Biaxial strain in the (0001) plane required for a target band gap in Si (P6_3/mmc)

The task is to find the biaxial strain in the (0001) plane at which the band gap of Si (P6_3/mmc) reaches 1.14 eV, within 0.02 eV. This is determined by calculations with SCC-DFTB in DFTB+. Calculations are available only at the following settings: 0, +1, +2 and +3 %.

The first run, at 0 %, gives 1.26 eV. Run 1 was made at an extreme setting. Its result exceeds the target, which leaves the settings on one side as the only candidates. +1 % follows and yields 1.14 eV. This meets the target of 1.14 eV within the tolerance, and the search stops here.